A worked example: screening crystals that contain aluminium by shear modulus

Here we search among 11 crystals that contain aluminium for a shear modulus of 20.6 GPa. A result within 1.0 GPa counts as a match. We calculate the candidates one after another with PET-OMAD-S in UPET.

Before we begin, it helps to look at the mean nearest-neighbour distance of each candidate. The values come from earlier calculations and are shown below.

| candidate | mean nearest-neighbour distance (Å) |
|---|---|
| AlIn5Sb4N2 (Pm) | 2.38 |
| AlIn3Sb4 (P3m1) | 2.76 |
| Al8In2Sb5P5 (Cm) | 2.47 |
| Al7Sb4As3 (Cm) | 2.53 |
| Mg4AlSb (R-3m) | 2.80 |
| AlGa6Sb2As5 (Cm) | 2.48 |
| AlGa3B2P6 (Cm) | 2.12 |
| ZnAlSbTe (R3m) | 2.63 |
| YSc2AlN4 (R3m) | 2.21 |
| Al2AsP (P2_1/m) | 2.37 |
| Zn2AlCuS4 (I-42m) | 2.28 |

Earlier calculations on crystals that contain aluminium show a trend that guides our choice: crystals of this kind with a larger mean nearest-neighbour distance mostly have a lower shear modulus. We start with AlGa6Sb2As5, whose shear modulus comes out as 34.1 GPa. Since the value exceeds the target, the next candidate should have a larger mean nearest-neighbour distance. The calculation for Al7Sb4As3, whose mean nearest-neighbour distance is 2.53 Å, gives 30.9 GPa. A straight line through the last two results puts the target at a mean nearest-neighbour distance of about 2.69 Å. Of the candidates left, ZnAlSbTe comes nearest, with 2.63 Å, and it gives 26.8 GPa. To bring the value down, a crystal with a larger mean nearest-neighbour distance is needed. AlIn3Sb4, with a mean nearest-neighbour distance of 2.76 Å, gives 20.9 GPa. We can stop here: this crystal meets the target of 20.6 GPa.